At which biaxial strain in the (001) plane does CdTe (zinc blende) attain a mean nearest-neighbour distance of 2.844 Å, to within 0.002 Å? This was determined from r2SCAN calculations performed with VASP 6.6.1. Calculations are available only at the following settings: -1.5, 0, +1.5 and +3 %.

At −1.5 %, the calculation gives 2.831 Å. It is known that stretching a crystal usually moves its atoms apart. As the value so far was too low, the search moved to +1.5 %, where the result was 2.849 Å. A linear estimate from the last two results places the target near +0.7 %. At the closest available setting, 0 %, we obtain 2.840 Å. Between the neighbouring settings 0 % and +1.5 %, the computed values enclose the target of 2.844 Å, yet both lie outside the tolerance. The best available result is therefore that of 0 %, 2.840 Å. On linear interpolation, the target would be reached at approximately +0.7 %.

The following table gathers the runs described above, arranged in the order in which they were made.

```
strain (%)	mean nearest-neighbour distance (Å)
-1.5	2.831
1.5	2.849
0	2.840
```